## Finding a target density among crystals of space group R-3m

Our goal is a density of 15.81 g/cm³, within 0.20 g/cm³, and the candidates are 10 crystals of space group R-3m. Each is calculated separately with TPSS using VASP.

Each candidate's mean atomic mass, known beforehand, appears in the table that follows.

| candidate | mean atomic mass (u) |
|---|---|
| CuScO2 | 35.1 |
| ScGaN2 | 35.7 |
| BaGeF6 | 40.5 |
| Sn2SeS | 87.1 |
| CuPF4 | 28.4 |
| Li6ZnCd | 27.4 |
| YGaN2 | 46.7 |
| CeZr | 115.7 |
| AgPt | 151.5 |
| SrCN2 | 31.9 |

Earlier results for crystals of space group R-3m show that those with a higher mean atomic mass mostly have a higher density as well. This trend guides the choice of which candidate to try next.

Taking SrCN2 first, we obtain 3.03 g/cm³.

The result falls short of the target. We therefore choose CeZr, with its higher mean atomic mass of 115.7 u, and the calculation gives 7.75 g/cm³.

Being below the target, the result points toward a higher mean atomic mass, so we calculate AgPt (151.5 u) and find 15.77 g/cm³.

Because this result meets the target of 15.81 g/cm³ within the tolerance, this crystal is the one the search was after.